### Finding the share of Hf replaced by Ti that gives Hf3Si2 (P4/mbm) a chosen mean nearest-neighbour distance

The task is to find the share of Hf replaced by Ti at which Hf3Si2 (P4/mbm) has a mean nearest-neighbour distance of 2.5157 Å, to within 0.0060 Å. The calculations use PBEsol in Quantum ESPRESSO. Only the following settings are available for runs: 0, 16.7, 50, 83.3 and 100 %.

We begin at 16.7 % and obtain 2.5832 Å. The value is above the target. With only one run we do not yet know the direction, so we try 0 % and obtain 2.6075 Å. The linear estimate from the last two runs is about 63 %. The nearest setting we can use is 50 %, and it yields 2.5505 Å. A straight line through the last two runs reaches the target at about 81 %. The nearest available setting is 83.3 %, which gives 2.5136 Å. Since this is within the tolerance, the search is finished after four runs.

It helps to see all the runs together. The table gives them in the order in which they were done.

```
share replaced (%),mean nearest-neighbour distance (Å)
16.7,2.5832
0,2.6075
50,2.5505
83.3,2.5136
```